At which pressure does the maximum zone-centre phonon frequency without LO shift of Al2GaSb2As (Imm2) reach 354 cm⁻¹, within 2 cm⁻¹? We answer this with MACE-MPA-0 calculations in MACE 0.3.16. The available settings are 0, 1.5, 3, 4.5 and 6 GPa, and no others can be used for a run.

The first run, at 0 GPa, gives 316 cm⁻¹. With the first run at one end of the range giving too low a value, the search can only continue toward the other end. The next step is 1.5 GPa, which yields 330 cm⁻¹. From the last two runs, a straight line suggests 4.1 GPa. We take the nearest available setting, 4.5 GPa, and obtain 355 cm⁻¹. This matches the target of 354 cm⁻¹ within the tolerance, so the search stops after three runs.